Searching among crystals that contain vanadium for a given Fermi velocity

The task: find which of 12 crystals that contain vanadium reaches a Fermi velocity of 6.430 ×10⁵ m/s, within 0.070 ×10⁵ m/s, calculating one candidate at a time with HSE06 in VASP. These calculations use structures previously relaxed with r2SCAN.

Each candidate comes with a known mean atomic mass, listed below.

| candidate | mean atomic mass (u) |
|---|---|
| TiVB2 (Amm2) | 30.11 |
| V2Al (I4/mmm) | 42.96 |
| VAl (Cmmm) | 38.96 |
| VCr (CsCl type) | 51.47 |
| VSe (WC type) | 64.96 |
| V2In (I4/mmm) | 72.23 |
| VMo (CsCl type) | 73.45 |
| VGaS2 (R-3m) | 46.20 |
| VMo (Cmmm) | 73.45 |
| VCo3 (Cu3Au type) | 56.94 |
| VW (Fd-3m) | 117.39 |
| VRu3 (Cu3Au type) | 88.54 |

Earlier results for crystals that contain vanadium show that those with a higher mean atomic mass mostly have a higher Fermi velocity. This guides the choice. Calculated first, V2Al gives 5.125 ×10⁵ m/s. That is too low, so a crystal with a higher mean atomic mass comes next: VMo (CsCl type), with 73.45 u. It gives 8.714 ×10⁵ m/s. The last two results, joined by a straight line, suggest a mean atomic mass of about 54.05 u. Among the rest, VCr (51.47 u) is nearest. It gives 6.820 ×10⁵ m/s. A straight line through the last two results puts the target at a mean atomic mass of about 46.94 u. Of the crystals left, VGaS2 comes nearest (46.20 u), and it gives 6.630 ×10⁵ m/s. The results so far and the rule that guided the search place the wanted mean atomic mass between 42.96 u and 46.20 u, but no untried candidate falls in that range. The closest result, after four runs, was that of VGaS2, at 6.630 ×10⁵ m/s.